Selection among crystals of space group Cm that contain sulfur by maximum zone-centre phonon frequency without LO shift

Among 12 crystals of space group Cm that contain sulfur, we seek one with a maximum zone-centre phonon frequency without LO shift of 258.95 cm⁻¹ within 7.00 cm⁻¹. The maximum zone-centre phonon frequency without LO shift is calculated for one candidate at a time with PET-OMat-S+D3(BJ) in UPET. Earlier calculations provide the volume per atom for every candidate, as summarised in the following table.

```
candidate    volume per atom (Å³)
Sc4Te3S3                    24.32
As4Se3S3                    22.02
Al8Te2Se3S3                 24.83
Hf2SnSe3S3                  23.49
Ti2Sn3Se5S5                 22.44
Sn4Se3S5                    23.90
ZnCd6Te6S                   32.15
Hf2Se3S                     23.69
Al8Se5S3                    23.42
Sn5Se7S3                    24.89
MnCdS2                      23.08
Sn4Se7S                     25.40
```

The choice of the next candidate is informed by earlier results for crystals of space group Cm that contain sulfur, in which the maximum zone-centre phonon frequency without LO shift tends to be lower where the volume per atom is larger.

The initial candidate, Al8Te2Se3S3, returns a maximum zone-centre phonon frequency without LO shift of 456.26 cm⁻¹. The result being too high, the search proceeds to ZnCd6Te6S, whose volume per atom of 32.15 Å³ is larger. It returns 261.37 cm⁻¹. With this result, the desired crystal has been found after two runs in total.